**Screening crystals of four elements by transverse speed of sound**

Target: a transverse speed of sound of 2.4 km/s, tolerance 0.1 km/s, among 12 crystals of four elements. The calculations use PET-MAD-S 1.6 in UPET and treat one candidate at a time. Earlier calculations give the mean nearest-neighbour distance of each candidate:

| candidate | structure | mean nearest-neighbour distance (Å) |
|---|---|---|
| Si4Ge4SnPb3 | P1 | 2.50 |
| MgHg2Te2Se | P3m1 | 2.72 |
| Mg3Hg3Te4Se2 | P3m1 | 2.73 |
| Al2Ga2SbAs3 | Pmm2 | 2.49 |
| CaScSiH | P-6m2 | 2.40 |
| ZrTi2WC4 | I-4m2 | 2.19 |
| AlGa2Sb2As | Imm2 | 2.57 |
| Ba2ZnWS6 | Fm-3m | 2.60 |
| Hg3PtTeSe3 | P4/mmm | 2.84 |
| Al5InSb2As4 | Pm | 2.52 |
| Cs4Au4I3Br9 | Amm2 | 2.81 |
| Sc3GaIn2N6 | Cm | 2.06 |

In crystals of four elements, a larger mean nearest-neighbour distance usually comes with a lower transverse speed of sound, according to earlier results. The search relies on this. The first candidate is Hg3PtTeSe3, with a transverse speed of sound of 1.4 km/s. The value is too low. Next comes Ba2ZnWS6, with a smaller mean nearest-neighbour distance of 2.60 Å, and it gives 2.4 km/s. The result matches the target of 2.4 km/s within the tolerance. This is the crystal the search looks for.